The question is at which pressure the band gap of Ba3Ti2SnO9 (Cmmm) reaches 2.38 eV, within 0.01 eV. Calculations with rev-vdW-DF2 in VASP are used to answer it. The crystal structures were relaxed beforehand with r2SCAN. No settings other than 0, 2.5, 5 and 10 GPa could be computed in this series.

Starting at 0 GPa, the calculation yielded 2.30 eV.

Since the first run already sat at the end of the range and fell short of the target, the only settings left to test are on the opposite side. Setting 5 GPa was taken next and gave 2.37 eV. This result falls within the accepted tolerance around the target of 2.38 eV. No further setting was tested.